**A wanted mean nearest-neighbour distance for C (diamond), reached by changing the biaxial strain in the (001) plane**

This search looks for the biaxial strain in the (001) plane that gives C (diamond) a mean nearest-neighbour distance of 1.580 Å, within 0.003 Å. All runs use revPBE in ABINIT. The choice is limited to -3, -1.5, 0, +1.5 and +3 %. Runs at other settings are not possible.

The first run is at 0 %. It gives 1.551 Å. The value so far is too low. It is known that stretching a crystal usually moves its atoms apart. So the next setting is +3 %. It gives 1.579 Å. This lies within the tolerance. The search ends.